Target: a minimum direct gap of 1.1 eV, within 0.1 eV. Candidates: 11 crystals of space group P-3m1. Method: RPBE in PySCF, one crystal per run. Keep in mind that the geometries come from an earlier relaxation with PBEsol.

Each candidate's mean atomic mass is known beforehand and appears in the table below.

| candidate | mean atomic mass (u) |
|---|---|
| Y2SeO2 | 58 |
| BaCa2S3 | 52 |
| La2SeO2 | 78 |
| In2AuCl3 | 89 |
| Lu2SeO2 | 92 |
| La2O3 | 65 |
| BaSr2S3 | 68 |
| Ga2O3 | 37 |
| BaPb2S3 | 108 |
| Pb3SeS2 | 127 |
| Lu2O3 | 80 |

We rely on a trend seen earlier for crystals of space group P-3m1: where the mean atomic mass is higher, the minimum direct gap is mostly smaller. This helps decide which candidate comes next.

The calculation for Y2SeO2, our first candidate, returns 2.7 eV. Since the value is too high, the next choice is Lu2SeO2, whose mean atomic mass of 92 u is higher. It yields 2.3 eV. That is above the target, so the next candidate should have a higher mean atomic mass: Pb3SeS2, whose mean atomic mass is 127 u. It gives 0.4 eV. The last two results, joined by a straight line, indicate a mean atomic mass of about 114 u. The next candidate is therefore BaPb2S3, whose mean atomic mass of 108 u is closest, and the calculation gives 1.2 eV. This crystal falls within the tolerance of the target, so the search ends with it.